**Selecting among crystals that contain copper by bulk modulus**

Which of 15 crystals that contain copper has a bulk modulus of 104.28 GPa, within 4.00 GPa? To answer this, the candidates are calculated one at a time with MACE-MPA-0 in MACE 0.3.16. For each candidate, the volume per atom is already known from earlier calculations. The following table gives these values.

```
candidate    structure  volume per atom (Å³)
CoCu2Pt           P4mm                  12.8
SrCuN         P6_3/mmc                  15.5
CuAu7             C2/m                  17.5
Cu2AgPd3Sn2         Pm                  16.3
Cs3CuGe4          Pmmn                  36.5
CoCu3             Cmcm                  11.8
Ni4CuAgTe8       F-43m                  23.7
Zn7CuO8           Amm2                  12.4
TaCuWMo3           R3m                  15.8
MgCuO2            Ama2                  12.6
Na3Cu5O4            Cm                  14.4
ScGaCu2O4         P312                  12.3
CuInS2            Aem2                  21.9
MgCdCu2O4           Pm                  13.0
LiCuO2            R-3m                   8.9
```

Earlier work on crystals that contain copper gives a rule. A larger volume per atom mostly means a lower bulk modulus. The search follows this rule.

CoCu3 is the first candidate. Its bulk modulus is 137.21 GPa. The result is too high. The next candidate is Cu2AgPd3Sn2, with a larger volume per atom of 16.3 Å³. It gives 104.41 GPa. That matches the target. No further crystal needs to be checked.